The search concerned FeN (zinc blende): at which biaxial strain in the (001) plane would its mean nearest-neighbour distance be 1.8228 Å, within 0.0009 Å? It was carried out with r2SCAN in VASP. Calculations could be performed at -2.4, -1.2, 0, +1.2 and +2.4 %, and at these settings alone.

At +2.4 %, the first calculation yielded 1.8329 Å. The value obtained so far was too high. Since stretching a crystal usually moves its atoms apart, the next run used 0 %, which gave 1.8222 Å. With this value inside the tolerance, the search was complete after two runs.